# A beginner's guide to choosing among crystals that contain lanthanum by density

Our question: among 13 crystals that contain lanthanum, which one has a density of 7.08 g/cm³, to within 0.10 g/cm³? Each candidate is calculated separately with MACE-MPA-0 in MACE.

Here is the mean atomic mass of each candidate, known before the search begins.

| candidate | structure | mean atomic mass (u) |
|---|---|---|
| La2ScAlO6 | C2/m | 45 |
| La2ScAlO6 | P4/mmm | 45 |
| LaLuAl2O6 | P4/mmm | 46 |
| NaLaTi2O6 | Cmmm | 35 |
| La2CoNiTe6 | R-3 | 116 |
| LaRu4P12 | Im-3 | 54 |
| LaNi4Cu | P-6m2 | 73 |
| LaC6 | P6_3/mmc | 30 |
| LaIn2BiO6 | P-3m1 | 67 |
| LaTeBr | Pnma | 115 |
| La2NiS4 | I4/mmm | 66 |
| La2TiGeO7 | Cmc2_1 | 46 |
| La2CdRh2 | P4/mbm | 119 |

Earlier results for crystals that contain lanthanum show that those with a higher mean atomic mass mostly have a higher density. We can use this to guide our choice.

The first candidate is La2CdRh2, and its density comes out as 8.40 g/cm³. The result is above the target. Following the rule of thumb, we move to a lower mean atomic mass and choose LaNi4Cu (73 u), which gives 8.24 g/cm³. Too high. The next candidate should have a lower mean atomic mass, so we take La2ScAlO6 (C2/m), at 45 u, and get 6.04 g/cm³. From a linear estimate through the last two points, the target lay near a mean atomic mass of 58 u. The nearest candidate left was LaRu4P12, with 54 u. Its result was 5.70 g/cm³. The rule of thumb did not hold for LaRu4P12, whose result moved away from the target. Other things besides the mean atomic mass play a role, so the search goes on. Since the value falls short, we look for a higher mean atomic mass. LaIn2BiO6 has 67 u, and its result is 7.04 g/cm³. This crystal matches the target closely enough, and the search is complete.